We want a crystal with a bulk modulus of 28.1 GPa, to within 4.0 GPa, from a list of 14 crystals that contain barium. The calculations, with PET-OMAD-S in UPET, go one candidate at a time. Previous calculations have established the mean nearest-neighbour distance of every candidate. These values are collected in the following table.

| candidate | mean nearest-neighbour distance (Å) |
|---|---|
| Ba2TeS (P4/mmm) | 3.34 |
| BaSr (CsCl type) | 4.16 |
| Ba2CaMoO6 (I4/m) | 2.13 |
| Ba2YBiO6 (Fm-3m) | 2.29 |
| BaAl4 (I4/mmm) | 2.84 |
| Ba3Al3Si2GeH3 (R3) | 2.14 |
| BaHf2W2S6 (P4/mmm) | 2.51 |
| Ba3Al3SiGe2H3 (R3) | 2.15 |
| BaSn (Cmcm) | 3.27 |
| Ba2CaBiN (P4/mmm) | 2.82 |
| BaGe2Pb (C2/m) | 2.98 |
| BaNbS3 (P6_3/mmc) | 2.66 |
| Ba3SrLi4P4 (C2/m) | 2.79 |
| Ba4Te3Se (Pm-3m) | 3.43 |

Previous results for crystals that contain barium point to a pattern. Those with a larger mean nearest-neighbour distance tend to have a lower bulk modulus, and this pattern steers the search.

Starting with BaGe2Pb, we find a bulk modulus of 37.2 GPa.

Too high, so we move to a larger mean nearest-neighbour distance. The choice is BaSn, whose mean nearest-neighbour distance is 3.27 Å, and its result is 26.4 GPa.

This is close enough to the target of 28.1 GPa, so this crystal is the one the search was looking for, found after two runs.